### The mean nearest-neighbour distance of Hf2SiC (R-3m) as a function of biaxial strain in the (0001) plane: locating the target

We want the biaxial strain in the (0001) plane at which the mean nearest-neighbour distance of Hf2SiC (R-3m) comes to 2.4113 Å, give or take 0.0010 Å, and we are finding it with SevenNet-0 in SevenNet. Only -2, -1, 0, +1 and +2 % are open to us as settings for the runs.

First up is the run at 0 %, which gives 2.4186 Å.

Our current value is too high, and stretching a crystal usually moves its atoms apart. That tells us which side to search, so the next setting was −2 %, giving 2.4059 Å.

A straight line through the last two runs reaches the target at about −1.1 %. The nearest setting we can use is −1 %, which gives 2.4120 Å.

This meets the target of 2.4113 Å within the tolerance, and the search is finished.

Here are all the runs so far, in the order they were made.

```
strain (%)	mean nearest-neighbour distance (Å)
0	2.4186
-2	2.4059
-1	2.4120
```